To find the biaxial strain in the (010) plane at which WMo3Si8 (Immm) has a mean nearest-neighbour distance of 2.588 Å, within 0.002 Å, a series of CHGNet 0.3.0 calculations was run in the chgnet package. Runs can be performed at 0, +0.5, +1 and +1.5 %, and at no settings in between.

The search begins at 0 %, with a result of 2.623 Å. The opening run sat at one end of the available settings, and the value it produced was too high. The remaining candidates all lie on one side, so +1 % comes next. Its result is 2.604 Å. A linear estimate from the last two results places the target near +1.84 %, so the next run is at +1.5 %, the closest available setting. It yields 2.587 Å. The result lies within the tolerance, and the search is complete after three runs.